## A search through crystals of three elements for a wanted value of longitudinal speed of sound

The task is to find, among 10 crystals of three elements, one whose longitudinal speed of sound is 4.4 km/s to within 0.1 km/s. Each candidate is calculated in turn with r2SCAN+D3(BJ) in VASP. From earlier calculations we already know the volume per atom of every candidate. These values are collected in the following table.

```
candidate,structure,volume per atom (Å³)
MgSnAs2,I-42d,27.2
Cd2TeS,P-4m2,29.6
In2SbAs,P-4m2,31.3
In3Sb2P,Imm2,31.3
Hg2SeS,P-4m2,27.4
MgGeAs2,I-42d,24.3
Mg4Te3Se,Pmm2,31.1
BaSnO3,cubic perovskite,14.1
Ga2SbAs,P-4m2,25.4
K2GeF6,P-3m1,13.7
```

For crystals of three elements, earlier results suggest that the longitudinal speed of sound tends to be lower when the volume per atom is larger. We let this guide the search.

A calculation for In2SbAs comes first and yields 3.9 km/s. This is too low, so we turn to a crystal with a smaller volume per atom: Hg2SeS, with 27.4 Å³. It gives 3.1 km/s. The result for Hg2SeS moved away from the target, against the rule of thumb. So the volume per atom is not all that counts, and we continue. Since the value is too low, we look for a smaller volume per atom. K2GeF6, at 13.7 Å³, gives 4.3 km/s. This is the crystal we were looking for, so the search ends after three runs.